## Finding the share of Ga replaced by Al that gives ZnGaTlO4 (R3m) a chosen mean nearest-neighbour distance

The aim here is a mean nearest-neighbour distance of 1.9665 Å for ZnGaTlO4 (R3m), to within 0.0020 Å, by adjusting the share of Ga replaced by Al. Each trial is a calculation with MACE-MPA-0+D3(BJ) in MACE. Only the following settings can be computed: 0, 33.3, 66.7 and 100 %.

The first run, at 0 %, gives 2.0103 Å. The first run already used a setting at one end of the available range, and its result came out too high. That leaves only settings on one side to try, so the next run uses 33.3 %. It gives 1.9838 Å.

A linear estimate from the last two runs puts the target near 55 %. The nearest setting we can use is 66.7 %, and it yields 1.9745 Å. The last two points, joined by a straight line, suggest about 95 %. So the next run is at 100 %, the nearest setting, with a result of 1.9662 Å. The target of 1.9665 Å has now been reached closely enough, and the search finishes after four runs.

Taken together, the runs described above look like this, listed in the order they were performed.

```
share replaced (%)  mean nearest-neighbour distance (Å)
0                                                2.0103
33.3                                             1.9838
66.7                                             1.9745
100                                              1.9662
```